Among 16 crystals that contain gallium, the aim is to find a crystal with a minimum direct gap of 1.20 eV, within 0.05 eV. The calculations use LDA in CP2K 2026.2 and treat one candidate at a time. Earlier calculations provide the volume per atom for every candidate, as listed in the table.

```
candidate     structure  volume per atom (Å³)
GaBP2             P-6m2                19.394
Ga4InP5            Imm2                20.666
Al3Ga2As2P3          Cm                20.826
Ga2BP3             P3m1                16.851
AlGa5Sb5As         Pmm2                26.878
AlGa3P4            Amm2                19.796
Al2GaIn2P5         Imm2                21.738
YAl2Ga2InSb6         Cm                30.635
Ga5CuSe8          P-42m                22.710
YSc3Ga3N7           R3m                10.617
ZnGa2Te4            I-4                29.035
ZnGa2Se4            I-4                22.919
Ga5InN6              Cm                11.846
MgScGaO4            R3m                11.023
Ga4Sb2AsP           I-4                24.093
AlGaIn2P4         P-4m2                22.241
```

Since earlier results for crystals that contain gallium show that those with a larger volume per atom mostly have a smaller minimum direct gap, the volume per atom of each candidate offered a guide to where its minimum direct gap would lie.

The first candidate is MgScGaO4, and its minimum direct gap comes out as 3.34 eV. The result is too high. Turning to a larger volume per atom, the next candidate is AlGa5Sb5As (26.878 Å³), which gives 0.17 eV. The last two results, joined by a straight line, point to a volume per atom of about 21.726 Å³. Running Al2GaIn2P5 (21.738 Å³), the nearest remaining, gives 1.39 eV. According to a straight line through the last two results, a volume per atom of about 22.538 Å³ should meet the target. The closest of the remaining crystals is Ga5CuSe8, with 22.710 Å³, which gives 0.48 eV. This is too low, so a crystal with a smaller volume per atom is next: AlGaIn2P4, whose volume per atom is 22.241 Å³. It gives 1.23 eV. The search ends here, as this crystal is the one that was looked for.